### Matching a wanted Debye temperature within crystals of three elements

Which of 10 crystals of three elements has a Debye temperature of 420.87 K, within 10.00 K? The Debye temperature is calculated with MACE-MPA-0 in MACE 0.3.16, one candidate at a time.

The table below gives the mean nearest-neighbour distance of every candidate. These values come from earlier calculations.

```
candidate  structure  mean nearest-neighbour distance (Å)
TaMoN2      P6_3/mmc                                2.182
Ga3InSb4        Pmm2                                2.707
GaInAs2       P4/mmm                                2.774
CrCoO3           R32                                1.968
ZnCd2Se3        P3m1                                2.590
Sr3SiO          Imma                                2.667
MnSnN2          C2/m                                2.277
NbAl2Ru3      P4/mmm                                2.649
CoNiCu2         R-3m                                2.502
SnSbO4         I-4m2                                2.109
```

Earlier work on crystals of three elements shows a trend. A larger mean nearest-neighbour distance mostly comes with a lower Debye temperature. The next candidate is chosen with this in mind.

The search begins with Sr3SiO, which gives a Debye temperature of 316.67 K. Since the result is too low, CoNiCu2 comes next. Its mean nearest-neighbour distance of 2.502 Å is smaller. The calculation gives 427.13 K. The crystal matches the target within the tolerance. The search ends.